The task is to find the biaxial strain in the (0001) plane that brings the density of states near the Fermi level of Zr2TeS3 (P3m1) to 0.499 states/eV per atom, within 0.007 states/eV per atom. Each run is a calculation with PBE+D3(BJ) in GPAW 26.7.0. Runs are possible at -3, -1.5, 0, +1.5 and +3 %, and at no other setting.

The search starts at +3 %, which gives 0.427 states/eV per atom. The value from the first run is too low. That run used the outermost setting, so nothing lies further in that direction. We therefore turn to +1.5 %, and obtain 0.470 states/eV per atom. The last two runs define a straight line. It meets the target at roughly +0.5 %. The closest setting available is 0 %, with a result of 0.498 states/eV per atom. This is within the tolerance. No further run is needed.